Task: among 12 crystals that contain zinc, find one with a formation energy of -1.121 eV/atom, within 0.080 eV/atom. Each candidate is calculated in turn with PBEsol in VASP. The table below gives the known mean atomic mass of each candidate.

```
candidate        structure  mean atomic mass (u)
V4ZnC3            P6_3/mmc                    38
Zn2SnTeSe2            Imm2                    89
Mg3ZnO4               R-3m                    25
HfZn             CsCl type                   122
LuZnSn        half-Heusler                   120
Mg3Zn2CdS6              C2                    42
Zn5Cd3                Pmm2                    83
Zn5Te3Se2              R3m                    87
ZnCdCl4                I-4                    53
Mg2Zn2SiGeO8          Imm2                    29
LiLaZn4Ge4            P4mm                    70
Nb2ZnCdO7               C2                    43
```

For crystals that contain zinc, those with a higher mean atomic mass mostly have a higher formation energy. This guides the choice.

1. We begin with LuZnSn and get -0.344 eV/atom.
2. Above the target. The next candidate, Zn2SnTeSe2, has a lower mean atomic mass of 89 u. It gives -0.314 eV/atom.
3. Zn2SnTeSe2 went the wrong way, against the rule of thumb. The mean atomic mass alone does not decide the result. We continue. Since the result is too high, we go to a lower mean atomic mass: ZnCdCl4, at 53 u, gives -1.107 eV/atom.

So this is the crystal we wanted. It meets -1.121 eV/atom.